### Dependence of the surface energy of CdAuSn2 (P-3m1) on thickness of a film with (10-10) faces

This section determines the thickness of a film with (10-10) faces at which the surface energy of CdAuSn2 (P-3m1) equals 0.506 J/m² to within 0.005 J/m², using PBEsol calculations in GPAW. Within the present scheme, calculations are possible exclusively at 3.9, 7.8, 11.7 and 15.6 Å.

The first run, at 15.6 Å, gives 0.599 J/m².

The search began at an extreme of the available settings. The value obtained there was too high, which leaves only settings on one side. Of these, 7.8 Å is taken next and gives 0.591 J/m².

The last step went in the right direction but not far enough. The next run, at 3.9 Å, further along, gives 0.507 J/m².

The target is reached at 3.9 Å, where the value is 0.507 J/m². In total, three runs were required.